## Search among crystals that contain cobalt for a given density

Which of 11 crystals that contain cobalt has a density within 0.400 g/cm³ of 14.871 g/cm³? Candidates are calculated one by one with PBEsol in VASP 6.6.1.

Known values of mean atomic mass for all candidates are listed here.

```
candidate     structure  mean atomic mass (u)
Co2Pt2SnSb          R3m                 124.7
CoNiPt6Si8           Cm                  94.5
CoNi7             Fm-3m                  58.7
CoNi3PdPt3        P-4m2                 115.8
CoSO4              Cmcm                  25.8
CoAuSn4          P4/mmm                 121.8
Ti3AlCoNiRh2       Amm2                  61.8
Co3NiSi2           Amm2                  48.6
Co2NiCuPt2         Pmm2                 105.0
FeCo8Se3S5         I4mm                  54.4
Ca2FeCoO6         Fm-3m                  29.1
```

Among crystals that contain cobalt, a higher mean atomic mass has mostly gone with a higher density in earlier results. The choice of candidates follows this trend.

The first candidate is CoNi7, with a density of 9.404 g/cm³.

The result is too low, so the next candidate has a higher mean atomic mass: CoNi3PdPt3, at 115.8 u. It gives 15.025 g/cm³.

With this result the target of 14.871 g/cm³ is met, and the search stops after two runs.